Tuning the transverse strain of Co2IrRu (C2/m) through the strain along [010] under uniaxial stress

To find the strain along [010] under uniaxial stress at which Co2IrRu (C2/m) attains a transverse strain of 0.212 %, within 0.040 %, we performed a series of PBE calculations with VASP 6.6.1. Since runs are possible only at -1.6, -0.8, +0.8 and +1.6 %, the answer is restricted to these values.

At +0.8 %, the initial run gives -0.186 %. It is known that a crystal that is stretched in one direction usually shrinks across it. As the current result was too low, this pointed to -1.6 % as the next setting, and the run there gave 0.399 %. From a linear estimate through the previous two runs, the target should lie at about -0.83 %. The closest setting that can be used is -0.8 %, and it gives 0.195 %. This value lies within the tolerance, so the search was complete after three runs.